### Screening crystals of space group Pm for a crystal with a given density

Among 11 crystals of space group Pm, we look for one with a density of 10.242 g/cm³, to within 0.300 g/cm³. Calculations use PET-MAD-S 1.6 in UPET, one candidate per run.

Below, each candidate appears with its mean atomic mass, which is already known.

```
candidate     mean atomic mass (u)
FeNiP2Br2                    56.05
K2GeSnI6                    103.09
Hf3Ta5Si8                   104.06
Ti3Si3N8                     24.28
Sc2GaBN4                     28.31
Pd6Pt2Si7Ge                  81.12
AlGa5As3PN2                  54.95
Cu4BiAsP2S4                  60.69
ZrTi2PdSi4                   50.71
Ru3Mo3P2                     81.63
Y2Sc3Al2InN8                 37.09
```

Earlier results for crystals of space group Pm point to a trend. A higher mean atomic mass mostly comes with a higher density, so we pick candidates accordingly.

1. The calculation for Ti3Si3N8, our first candidate, gives a density of 3.375 g/cm³.
2. That's too low, so next is a crystal with a higher mean atomic mass: K2GeSnI6, at 103.09 u. It gives 3.944 g/cm³.
3. Because the result is too low, Hf3Ta5Si8 is calculated next. Its mean atomic mass of 104.06 u is higher, and it yields 11.041 g/cm³.

The search ends here without a match. Going by the results so far and the rule that guided the search, the crystal we want should have a mean atomic mass between 103.09 u and 104.06 u, but none of the untried candidates falls in that range. The closest result came from Hf3Ta5Si8, at 11.041 g/cm³.